## The pressure at which InS (Pnnm) reaches the volume per atom I was after

For InS (Pnnm), I searched for the pressure that sets its volume per atom to 21.78 Å³, within 0.60 Å³, using PBE in the unnamed code. Only the following settings could be computed: -2, -1, 0, 1.8, 4.2, 9, 18, 30, 45 and 60 GPa.

The first calculation, at 0 GPa, comes out at 26.06 Å³. So far the value was too high. It is well established that pressure lowers the volume per atom, so the next setting to try was 9 GPa, and it gave 20.40 Å³. 0 GPa and 9 GPa lie on either side of the target, so 4.2 GPa is the natural next step. It gives 22.08 Å³. So 4.2 GPa does it, giving 22.08 Å³. The search needed three runs.